## Adjusting the share of Se replaced by Te to set the mean nearest-neighbour distance of GeSn2Se6 (single layer)

The search concerned GeSn2Se6 (single layer): at which share of Se replaced by Te would its mean nearest-neighbour distance be 2.7452 Å, within 0.0070 Å? It was carried out with PBE in GPAW. Calculations could be performed at 0, 33.3, 50, 83.3 and 100 %, and at these settings alone.

The value obtained in the first run, at 100 %, was 2.9022 Å. The first run used the extreme setting at one end of the available range, and its value was already too high. Only settings on one side of it could therefore bring the value down, and the next run used 50 %, which gave 2.7419 Å. This result met the target of 2.7452 Å within the tolerance, which ended the search after two runs. Between the runs, a value of exactly 2.7452 Å was estimated to lie at about 51.0 %.